We seek a crystal among 13 films with (11-20) faces that contain nitrogen with a minimum direct gap of 0.56 eV, within 0.04 eV. The minimum direct gap is computed for one candidate at a time. The calculations use PBEsol in Quantum ESPRESSO 7.5.

Earlier calculations give the mean nearest-neighbour distance of each candidate. The table lists these values.

```
candidate,crystal structure,film,mean nearest-neighbour distance (Å)
In2PN(11-20),P3m1,7.6 Å,2.2073
Al5Ga3In2N10(11-20),–,"8 Å, In at the surface",1.8843
Y2Al5In3N10(11-20),–,"8 Å, Y at the surface",1.9365
MgZnNF(11-20),P-6m2,5.3 Å,1.9570
GaInAsN(11-20),P3m1,7.5 Å,2.0731
GaIn2N3(11-20),P3m1,3.4 Å,1.9373
CdSiN2(11-20),R3m,6.3 Å,1.8081
Sc3AlN4(11-20),R-3m,6.2 Å,2.0001
BaSrNF(11-20),R3m,7.7 Å,2.4252
BaHfN2(11-20),R3m,9.1 Å,2.1279
AlGa2N3(11-20),P3m1,6.3 Å,1.8579
ZnSiN2(11-20),P3m1,6.1 Å,1.7528
ScAlN2(11-20),R-3m,9.1 Å,1.9920
```

The choice rests on earlier results for films with (11-20) faces that contain nitrogen. There, a larger mean nearest-neighbour distance mostly comes with a smaller minimum direct gap. We start with ZnSiN2(11-20). The result is 1.34 eV. The result lies above the target. So we move to a larger mean nearest-neighbour distance. GaInAsN(11-20), with 2.0731 Å, gives 0.58 eV. This crystal fits. The search is complete after two runs.